Screening crystals of space group I2_12_12_1 for a given effective hole mass

Calculations with r2SCAN in the unnamed code search 12 crystals of space group I2_12_12_1 for an effective hole mass of 2.2 mₑ, within 0.1 mₑ. One candidate is calculated at a time.

For each candidate, the minimum direct gap was calculated earlier. These values appear below.

| candidate | minimum direct gap (eV) |
|---|---|
| LaHfNO2 | 3.079 |
| SbNO | 1.923 |
| AsNO | 3.612 |
| MgSnAsP | 1.369 |
| PNO | 6.280 |
| LiGaSeS | 3.149 |
| AlAgSeS | 2.167 |
| LiInSeS | 2.404 |
| CdSnAsP | 0.357 |
| MgGeAsP | 1.646 |
| MgSiAsP | 1.559 |
| ZnSnAsP | 0.754 |

Among crystals of space group I2_12_12_1, a larger minimum direct gap mostly goes with a larger effective hole mass, according to earlier results. The search made use of this.

First, AlAgSeS is tried. It gives an effective hole mass of 1.0 mₑ.

This is too low. A crystal with a larger minimum direct gap is next. This is AsNO, with a minimum direct gap of 3.612 eV. It gives 2.2 mₑ.

This is the crystal that was looked for. No further crystals were checked.